This search looked for the biaxial strain in the (001) plane at which Cr2Tl (I4/mmm) had a volume per atom of 15.057 Å³, within 0.020 Å³. All runs used r2SCAN in the unnamed plane-wave code. Runs could be carried out only at -3, -1.5, 0, +1.5 and +3 %.

The first run, at -3 %, gave 14.753 Å³. The result was too low, and it is known that stretching a crystal usually gives it more volume. The search therefore moved to 0 %, which gave 14.897 Å³.

A linear estimate from the last two runs put the target at about +3.3 %, so we ran at +3 %, the closest setting available. It gave 15.251 Å³. From the last two runs, a linear estimate placed the target near +1.4 %. We used the closest available setting, +1.5 %, and obtained 15.058 Å³. This was within the tolerance, and the search ended there.